Among 8 films with (110) faces, the one with an electron affinity of 1.481 eV, within 0.050 eV, is sought. The electron affinity is calculated for one candidate at a time, with PBE+D3 in SIESTA.

Values of band gap from earlier calculations are available for all candidates. They are shown here.

```
candidate      crystal structure                    film  band gap (eV)
InSb(110)            zinc blende                   4.7 Å           1.11
CdO(110)             zinc blende                  14.6 Å           0.41
AlN(110)             zinc blende                   7.7 Å           2.37
H4BrN(110)                 P-43m                   5.6 Å           4.15
Zn5Se3S2(110)                  –  10 Å, S at the surface           1.95
ZnSe(110)            zinc blende                   8.0 Å           2.07
Zn5Se3O2(110)                  –  10 Å, O at the surface           0.55
CdS(110)             zinc blende                  12.4 Å           1.68
```

The choice is guided by earlier results for films with (110) faces. In these, a larger band gap mostly went with a smaller electron affinity. First, AlN(110) is calculated. The result is 3.164 eV. The value is too high. The next candidate, H4BrN(110), has a larger band gap (4.15 eV). For it, 1.492 eV is obtained. This crystal is accordingly the one looked for, and no further crystals are examined.